**Which strain along [1-100] under uniaxial stress gives SiGe (P3m1) the band gap I want**

To find the strain along [1-100] under uniaxial stress at which the band gap of SiGe (P3m1) comes to 0.394 eV, give or take 0.010 eV, I did a series of WC runs in SIESTA 5.4.2. All structures come from an earlier relaxation with PBE. Runs are possible at -1.5, -1, -0.5 and 0 % and at no other settings.

The first run, at −1 %, gives 0.312 eV. The value is below the target. To see which direction raises it, I ran −1.5 % next and got 0.251 eV. Drawing a straight line through the last two results puts the target near −0.33 %. So next is −0.5 %, giving 0.371 eV. Right direction, not far enough yet. Next is 0 %, giving 0.429 eV. I stopped here without a setting that works. The neighbours −0.5 % and 0 % give results on either side of 0.394 eV, and neither falls within the tolerance. −0.5 % comes closest with 0.371 eV. Interpolating linearly between them gives about −0.30 %.